The target is a band gap of 2.085 eV, within 0.080 eV, and the candidates are 15 crystals that contain selenium. Calculations with WC in FLEUR are run for one of them at a time. Before these calculations, the structures had been relaxed with a different method, PBEsol.

The table below lists the known mean atomic mass of each candidate.

```
candidate   structure  mean atomic mass (u)
GaAgSe2         I-42d                 83.88
MgSnSe2         P-6m2                 75.24
SrPbSe2          R-3m                113.19
MgHgSe2          P3m1                 95.71
NaMg2AlSe4      I-42m                 51.81
Cd3TeSe2       Cmc2_1                103.80
BaPb3Se2S2       R-3m                122.62
HgSnPbSe3        P3m1                127.24
Na8Se3S         Pm-3m                 37.74
Hg3Te2Se        I-4m2                155.99
NaGaSe2        I4/mcm                 62.66
Zn2TeSe          P3m1                 84.33
Sn2SeS3          R-3m                 68.76
BaCuSeF        P4/nmm                 74.71
K8TeSe3         Pm-3m                 56.44
```

For crystals that contain selenium, earlier results suggest that where the mean atomic mass is higher, the band gap is mostly smaller. That points us toward the next candidate.

Our first choice is MgSnSe2. The result is 0.000 eV.

We are below the target, so we move to a lower mean atomic mass and take Na8Se3S (37.74 u). The result is 2.090 eV.

This crystal satisfies the requirement, and we can stop after two runs.